**Searching among lead-doped crystals for a wanted substitution energy**

Which of 10 lead-doped crystals has a substitution energy of 0.985 eV, within 0.200 eV? To find out, the substitution energy is calculated for one candidate at a time with MACE-MPA-0+D3(BJ) in MACE 0.3.16.

Earlier calculations give the distance to the site's neighbours of each candidate, and these values are listed in the table below.

| candidate | crystal structure | defect | mean distance to neighbours (Å) |
|---|---|---|---|
| K2NaGaAs2 | C2/c | Pb-doped, cell of 24 atoms | 2.82 |
| AlPO4 | C222_1 | Pb-doped, cell of 24 atoms | 2.28 |
| Sb2SeSI2 | P2_1/m | Pb-doped, cell of 24 atoms | 2.92 |
| InSb | zinc blende | Pb-doped, cell of 32 atoms | 2.94 |
| NaLiNb2O6 | R3 | Pb-doped, cell of 40 atoms | 2.53 |
| SbAs3Te6 | P2_1/m | Pb-doped, cell of 40 atoms | 3.15 |
| AlInCdO4 | R3m | Pb-doped, cell of 28 atoms | 2.18 |
| GaAgTe2 | I-42d | Pb-doped, cell of 32 atoms | 3.10 |
| BiSI | Pnma | Pb-doped, cell of 24 atoms | 2.87 |
| GaAlSb2 | P-4m2 | Pb-doped, cell of 32 atoms | 2.89 |

Since earlier results for lead-doped crystals show that a larger distance to the site's neighbours mostly goes with a lower substitution energy, the distance to the site's neighbours of each candidate serves as a guide in choosing which one to try.

The first candidate is Pb-doped GaAgTe2, and its substitution energy comes out as 0.696 eV. That result is too low, so a crystal with a smaller distance to the site's neighbours comes next: Pb-doped InSb, whose distance to the site's neighbours is 2.94 Å. It gives 0.727 eV. Since the value lies below the target, we turn to a crystal with a smaller distance to the site's neighbours, namely Pb-doped GaAlSb2 with 2.89 Å, and obtain 0.908 eV. This is within the tolerance around the target of 0.985 eV, so the crystal sought has been found.